Goal: a Debye temperature of 571.0 K, within 20.0 K. Candidates: 11 crystals of space group P3m1. Method: SevenNet-0 in SevenNet 0.13.0, one candidate per run.

Earlier calculations give the mean nearest-neighbour distance of each candidate:

| candidate | mean nearest-neighbour distance (Å) |
|---|---|
| Al2GaAs3 | 2.4790 |
| Al2GaN3 | 1.9145 |
| HfCdN2 | 2.1834 |
| NbSi5C6 | 1.9074 |
| NiCuRh | 2.5448 |
| Al2GaP3 | 2.3824 |
| MgZn2CdS4 | 2.3997 |
| NbSiC2 | 1.9536 |
| Cd6TeSe5 | 2.7030 |
| VSiC2 | 1.8971 |
| CoNiPd | 2.5077 |

In crystals of space group P3m1, mean nearest-neighbour distance and Debye temperature mostly move in opposite directions: a larger mean nearest-neighbour distance goes with a lower Debye temperature. Earlier results show this, and we use it here.

The search begins with NiCuRh, which gives 364.6 K. This is too low. So the next crystal should have a smaller mean nearest-neighbour distance. We take HfCdN2, with mean nearest-neighbour distance 2.1834 Å. It gives 313.6 K. HfCdN2 breaks the rule of thumb. Its result moved away from the target. Clearly mean nearest-neighbour distance is not the only factor. We go on. Since the result is too low, we choose a crystal with a smaller mean nearest-neighbour distance. This is VSiC2, at 1.8971 Å. Its result is 564.9 K. That matches the target. The search stops here.